### Finding the strain along [010] under uniaxial stress that gives ZrTiO4 (P2_1) a desired band gap

Here the question is at which strain along [010] under uniaxial stress the band gap of ZrTiO4 (P2_1) comes to 2.591 eV (within 0.004 eV). Calculations with PBE in SIESTA provide the answer. The geometries used throughout were relaxed beforehand with LDA, a different method from the one used for the properties. Runs are available at -3, -1.5, 0, +1.5 and +3 % and at no other settings.

At 0 %, the starting point, the result is 2.599 eV. This is too high. We needed a second point to see which direction helps and chose +3 %, which gives 2.531 eV. Since the target falls between the values obtained at 0 % and +3 %, the next run was placed at +1.5 %, which yields 2.589 eV. This meets the target of 2.591 eV within the tolerance, which concludes the search.